**Exercise: the biaxial strain in the (0001) plane that gives Zn2HgO3 (R3) a chosen volume per atom**

Problem: for Zn2HgO3 (R3), which biaxial strain in the (0001) plane brings the volume per atom to 14.35 Å³ within 0.02 Å³? Each trial is a SevenNet-0+D3(BJ) calculation in SevenNet 0.13.0. The search is restricted to 0, +1.2, +2.4 and +3.6 %, since no other settings can be run.

A first run at +2.4 % yields 14.21 Å³. With the value too low and given that stretching a crystal usually gives it more volume, the search moves to +3.6 %. Result: 14.36 Å³. This is within the tolerance, and the search stops here, after two runs. An interpolation between the runs gives about +3.52 % for exactly 14.35 Å³.